Search among 13 crystals of space group P6_3/mmc for a mean nearest-neighbour distance of 1.959 Å, tolerance 0.020 Å. Each candidate run separately with r2SCAN in the unnamed plane-wave code. Known mean atomic mass for each candidate:

| candidate | mean atomic mass (u) |
|---|---|
| Zr2GaC | 66 |
| Nb2PC | 57 |
| ZnAgN | 62 |
| Zr2AlC | 55 |
| Zr2HfC | 93 |
| AlAgS2 | 50 |
| TiNb2AlC2 | 47 |
| MoAs | 85 |
| ScGaO3 | 33 |
| LaZnSi | 77 |
| KTaO2 | 63 |
| AlAgO2 | 42 |
| AlInO3 | 38 |

Among crystals of space group P6_3/mmc, earlier results link a higher mean atomic mass to a larger mean nearest-neighbour distance in most cases. The choice follows this. Run 1 is LaZnSi. Its mean nearest-neighbour distance comes out at 2.711 Å. Over target, so lower mean atomic mass next. Candidate ScGaO3, mean atomic mass 33 u. Result: 1.967 Å. This is the crystal we were looking for. The search ends.